The question is at which biaxial strain in the (001) plane the maximum zone-centre phonon frequency without LO shift of NbN (I4_1md) reaches 567 cm⁻¹, within 1 cm⁻¹. Calculations with PBE in CP2K 2026.2 answer it. Runs are available only at -2.25, -1.5, -0.75 and 0 %.

The first setting is −1.5 %. It gives 575 cm⁻¹. This lies above the target. A single run cannot show the trend, so the next run is at −0.75 %. The result is 571 cm⁻¹.

A straight line through the last two runs reaches the target at about 0.00 %. The nearest available setting is 0 %. It gives 566 cm⁻¹. The search finished after three runs. The last result is within the tolerance.